Question: at what pressure is the density of ScAlMgO4 (R3m) equal to 3.572 g/cm³, within 0.008 g/cm³? Method: PET-OMAD-S calculations with UPET 0.3.1. Only the settings 0, 2, 4 and 8 GPa are available for runs.

We start at 0 GPa and get 3.531 g/cm³.

The current value is too low. Since pressure raises the density, we choose 2 GPa, and the result is 3.572 g/cm³. This meets the target within the tolerance, and the search ends.